### Median optical transition energy screening across crystals that contain oxygen

Calculations with r2SCAN in VASP 6.6.1, done one candidate at a time, were used to find which of 16 crystals that contain oxygen has a median optical transition energy of 11.152 eV, within 0.300 eV. Each candidate already has a calculated band gap from earlier work. These are the values:

```
candidate         structure  band gap (eV)
GeO2                   Pbca          2.820
AlCuO2             P6_3/mmc          2.264
SrCaTi2O6            P4/mmm          2.296
Ba3In2O6             I4/mmm          1.348
MgSiO3                 Cmcm          6.023
Mg5CdO6               P-6m2          2.243
VIn3O6                   R3          0.174
LaSeO                  Cmce          0.917
TaAlSn2O6             Fm-3m          2.241
W3MoO12                I4mm          0.683
Sr2SiGeO6            P4/mmm          1.877
SrSiO3     cubic perovskite          3.675
BaSrSb2O6                Cm          1.112
PbTiO3     cubic perovskite          1.937
La2AlInO6               R-3          4.904
Sc2Ge2O7               C2/m          5.057
```

For crystals that contain oxygen, previous results show a trend: larger band gap, mostly higher median optical transition energy. The choice of candidates follows it.

The calculated median optical transition energy of Ba3In2O6, the first candidate, is 8.043 eV.

The result is too low. GeO2, whose band gap is 2.820 eV and so larger, gives 11.270 eV.

GeO2 meets the target with 11.270 eV, after two runs.